The question is which of 8 crystals of space group R3m has a volume per atom of 27.82 Å³ within 0.60 Å³. To answer it, we calculate the volume per atom with PET-OMat-S in UPET, taking the candidates one by one.

The mean atomic mass of each candidate is known beforehand and is listed below.

```
candidate	mean atomic mass (u)
Hg3PbTe2Se2	152.8
GaBSbN	54.1
CrCuAsBr	67.6
KNbO3	36.0
ZrTiCN	41.3
In4SbAs2P	95.2
Ta3AlNi8	86.6
CoNi2Pd2	77.8
```

Within crystals of space group R3m, earlier results show that a larger volume per atom is mostly found together with a higher mean atomic mass, and we let this guide the choice. Our first choice is CoNi2Pd2, for which we obtain 12.82 Å³. As the last result is too low, we pick Hg3PbTe2Se2, whose mean atomic mass of 152.8 u is higher, and find 28.23 Å³. That falls within the tolerance, so the search ends here with this crystal after two runs.